The aim here is to find the biaxial strain in the (001) plane at which CsKH2F4 (I422) attains a mean nearest-neighbour distance of 1.5980 Å, to within 0.0007 Å. The answer comes from calculations with PBEsol, run in GPAW 26.7.0. Within this study, a crystal can be computed at 0, +0.8, +1.6 and +2.4 % only.

At 0 %, the starting point, the calculation returns 1.5962 Å.

It is well established that stretching a crystal usually moves its atoms apart. As the current result was too low, the setting +0.8 % was the sensible next choice, and it returned 1.5995 Å. No setting met the target. The results at 0 % and +0.8 %, which are neighbouring settings, bracket 1.5980 Å, yet neither lies within the tolerance. The closer of the two is +0.8 %, at 1.5995 Å, and a straight-line interpolation between them reaches the target near +0.44 %.